**Locating the pressure at which InP (wurtzite) attains a given density**

The task is to find the pressure that brings the density of InP (wurtzite) to 4.605 g/cm³ within 0.006 g/cm³. To this end, calculations were performed with PBE in ABINIT. It should be noted that results can be obtained only at 0, 0.5, 1 and 1.5 GPa.

The initial run was made at 0 GPa and produced 4.564 g/cm³. The value obtained so far is too low. Since pressure raises the density, the next run was made at 1 GPa, which gives 4.639 g/cm³. A linear estimate from the last two results places the target at about 0.55 GPa. The run was made at 0.5 GPa, the closest setting available, and yielded 4.602 g/cm³. This lies within the tolerance of the target, and the search is concluded after three runs.